Finding the share of S replaced by Se at which Zn2CdHgS4 (Pm) has the desired volume per atom

To find the share of S replaced by Se at which Zn2CdHgS4 (Pm) has a volume per atom of 22.203 Å³ (within 0.100 Å³), I ran Stillinger-Weber calculations in LAMMPS. Runs are restricted to the following settings: 0, 25, 50, 75 and 100 %.

The first run is at 75 % and gives 24.400 Å³. The result lies above the target, so a second point is needed to find the direction. At 100 % the value is 25.174 Å³. Drawing a straight line through the last two results gives roughly 4 %. The next run is at 0 %, the nearest available setting, and gives 22.241 Å³. That result is within the tolerance of the target, which ends the search.